# Tuning the density of TiO2 (Pnma) by pressure

Target: a density of 4.3 g/cm³ for TiO2 (Pnma), within 0.1 g/cm³. Calculations with PBEsol+U in VASP search over pressure. Runs can be made at 0, 5, 10 and 20 GPa and at no other settings.

The search starts at 0 GPa and gets 3.8 g/cm³. The value so far is too low. Since pressure raises the density, the next run uses 10 GPa, which gives 4.2 g/cm³. That is close enough to 4.3 g/cm³, within tolerance, so no further run is made.